## The thickness of a film with (111) faces required for a chosen work function in Fe3Pt (Cu3Au type)

Our task is to locate the thickness of a film with (111) faces that brings the work function of Fe3Pt (Cu3Au type) to 4.918 eV, within 0.007 eV, by means of PBEsol calculations in GPAW 26.7.0. The search is restricted to the settings at which runs can be performed, namely 4.2, 6.4, 8.5 and 10.6 Å.

The first run, at 6.4 Å, gives 5.030 eV. This is too high. With a single run the direction is not yet known, so a second run is made at 10.6 Å. It gives 5.051 eV. The result moved away from the target. A run on the opposite side, at 4.2 Å, yields 4.917 eV. This agrees with the target within the tolerance, and the search concludes.